Strain along [001] under uniaxial stress and the density of In2BSb3 (Imm2)

This section asks one question. What strain along [001] under uniaxial stress gives In2BSb3 (Imm2) a density of 6.007 g/cm³, within 0.005 g/cm³? Runs with PBEsol in VASP settle it. The calculations can be done at -2.4, -1.2, 0, +1.2 and +2.4 % only.

The search begins at 0 %, with a result of 5.965 g/cm³.

The value so far is too low. It is known that stretching a crystal usually lowers its density. The next run therefore used -2.4 % and gave 6.010 g/cm³. This meets the target of 6.007 g/cm³ within the tolerance. The search ends after two runs.